# The share of Zr replaced by Ti at which ZrC (rock salt) has the wanted transverse speed of sound

The question is which share of Zr replaced by Ti gives ZrC (rock salt) a transverse speed of sound of 5.04 km/s, to within 0.05 km/s. I answered it with PBEsol calculations in VASP. Runs are only available at 0, 25, 50, 75 and 100 %.

First run at 75 %, result 5.72 km/s. That is too high, and one run doesn't tell which way to go, so I tried 50 %: 5.41 km/s. A linear estimate from the last two runs points to about 20 %, so I ran the nearest setting, 25 %: 5.18 km/s. The last two runs, joined by a straight line, put the target near 10 %. The closest available, 0 %, gives 5.03 km/s. That meets the target of 5.04 km/s within the tolerance, so no further runs are needed.

The table lists every run from above in the order it was made.

```
share replaced (%),transverse speed of sound (km/s)
75,5.72
50,5.41
25,5.18
0,5.03
```